A wanted density for La2Al4Ag3Pd3 (Amm2), reached by changing the biaxial strain in the (100) plane

The density of La2Al4Ag3Pd3 (Amm2) should reach 7.502 g/cm³ within 0.010 g/cm³. The biaxial strain in the (100) plane is varied to find the point. Method: PET-MAD-S 1.6, program: UPET. The choice is limited to -2.4, -1.6, -0.8 and 0 %. Runs at other settings are not possible.

Starting point: 0 %. Result: 7.434 g/cm³. Current value: too low. Since stretching a crystal usually lowers its density, the search moves toward -0.8 %. The run at -0.8 % gives 7.505 g/cm³. The value is within the tolerance. The target was 7.502 g/cm³. Runs made: two runs.